## Finding the right biaxial strain in the (001) plane for a chosen density in In2BiBr (Imm2)

At what biaxial strain in the (001) plane does the density of In2BiBr (Imm2) reach 7.06 g/cm³, to within 0.01 g/cm³? Calculations with PBEsol in the unnamed code answer the question. Only certain settings are open to the calculations here, namely 0, +0.75, +1.5 and +2.25 %.

The opening run is made at 0 % and returns 7.16 g/cm³. Because stretching a crystal usually lowers its density, a value that is too high points towards +0.75 %. Running that setting yields 7.10 g/cm³. The linear estimate from the two latest runs is about +1.25 %. Running at +1.5 %, the nearest possible setting, gives 7.05 g/cm³. That is within the tolerance, so the search stops here.